**In search of the right biaxial strain in the (110) plane: the density of Co3NiSi8 (Pm-3m)**

Calculations with PET-OMAD-S, performed in UPET, are used to locate the biaxial strain in the (110) plane at which Co3NiSi8 (Pm-3m) has a density of 5.31 g/cm³, within 0.02 g/cm³. Calculations are available only at the following settings: -4.5, -3, -1.5 and 0 %.

The search begins at 0 %, where the result is 5.07 g/cm³.

It is well established that stretching a crystal usually lowers its density. As the current result was too low, the setting −3 % was the sensible next choice, and it returned 5.27 g/cm³.

The last step went the right way but not far enough, so the next run is at −4.5 %, further on. It gives 5.38 g/cm³.

This search finds no suitable setting. The results for the neighbouring settings −4.5 % and −3 % enclose 5.31 g/cm³, though neither comes within the tolerance. The nearer result belongs to −3 %, at 5.27 g/cm³, and a linear interpolation between the pair meets the target at about −3.5 %.